Among 16 crystals of space group Cmc2_1, one with a band gap of 1.813 eV, within 0.200 eV, is wanted. The calculations are done with LDA in GPAW, candidate by candidate. For the structure relaxation, PBEsol was used, which is not the method behind the values shown here.

The table below lists the mean atomic mass of each candidate, which is already known.

```
candidate   mean atomic mass (u)
Li2PbO3                     44.8
Ti2N2O                      27.9
Ge2N2O                      37.9
AlIn2As3                    80.2
AlIn2N3                     49.8
MgGeO2                      32.2
Sc2AlN3                     26.5
GePbO2                      78.0
Li2SiO3                     15.0
B2O3                        13.9
MnS                         43.5
Ag2GeO3                     56.1
NiPt3Si4                    94.5
BaCa2Bi2                   127.1
Ba2InSbTe5                 127.7
Na2SiO3                     20.3
```

The choice of candidate is guided by earlier results for crystals of space group Cmc2_1, in which a higher mean atomic mass mostly came with a smaller band gap.

First, we calculate Li2PbO3. The result is 1.072 eV. Too low. The next choice is Ti2N2O, with a lower mean atomic mass of 27.9 u, and it yields 2.078 eV. The linear estimate from the last two results is a mean atomic mass of about 32.4 u. The closest remaining candidate is MgGeO2, with 32.2 u, and it yields 1.767 eV. This result meets the tolerance, so this crystal is the one we wanted.